## Finding a crystal with a given longitudinal speed of sound among crystals that contain tin

Among 14 crystals that contain tin, I searched for one whose longitudinal speed of sound is 6.292 km/s to within 0.200 km/s. Each candidate was calculated separately with MACE-MPA-0 in MACE. For each candidate, the volume per atom from earlier calculations is as follows.

| candidate | structure | volume per atom (Å³) |
|---|---|---|
| Ba2SrSn3O9 | Cmmm | 14.387 |
| Zr2GeSnO8 | I-42m | 11.272 |
| Hf3SnS8 | P2 | 21.983 |
| Si3GeSn2 | F222 | 20.280 |
| Si6GeSn4C | Pc | 22.431 |
| MgZnSnO4 | Pmma | 12.034 |
| MnPtSn | P4_2/mmc | 20.551 |
| Ni3SnBi | P-6m2 | 16.826 |
| LiPdSn2 | Heusler | 19.777 |
| GeSnC3 | R3m | 12.667 |
| Ni2SnBi | P-6m2 | 18.769 |
| Mg4SiSnO8 | C2/m | 10.996 |
| Si3SnO8 | P2 | 8.931 |
| Li2MgSnS4 | Pc | 22.808 |

Earlier results for crystals that contain tin link the two properties: a larger volume per atom mostly means a lower longitudinal speed of sound. I pick the candidate accordingly.

1. I started with Ni2SnBi and obtained 3.837 km/s.
2. Since the value falls short of the target, I took MgZnSnO4, whose volume per atom is smaller at 12.034 Å³. The result was 6.222 km/s.

This crystal is the one I was looking for.